The task is to find, among 11 films that contain lithium, a crystal whose ionisation energy is 5.8 eV within 0.1 eV. Each candidate is computed in turn with PBEsol in VASP 6.6.1. All geometries come from an earlier relaxation with PBE. The band gap of each candidate is known from earlier calculations and is listed in the table below.

```
candidate	crystal structure	film	band gap (eV)
LiCl(11-20)	wurtzite	13.7 Å	5.75
LiInTe2(110)	I-42d	13.8 Å	1.56
LiI(110)	–	11 Å, I at the surface	3.58
Li3Sb(110)	Fm-3m	13.9 Å	1.04
BaLiBi(10-10)	P-62m	7.3 Å	0.40
Li2NbBiO6(11-20)	R-3	7.9 Å	0.85
Li6TeO6(10-11)	R-3	15.0 Å	2.67
LiScS2(11-20)	R-3m	5.5 Å	1.00
Li5I3Br2(110)	–	11 Å, Br at the surface	3.27
LiSiNO(100)	Pca2_1	5.2 Å	3.43
LiNbO3(11-20)	R3c	7.8 Å	3.02
```

For films that contain lithium, a larger band gap mostly goes with a higher ionisation energy, as earlier results show. We use this to choose. Starting with Li5I3Br2(110), the calculation gives an ionisation energy of 5.3 eV. To bring the value up, the next candidate has a larger band gap: LiI(110) (3.58 eV). It returns 5.8 eV. Here we have found the crystal in question, and no further run is needed.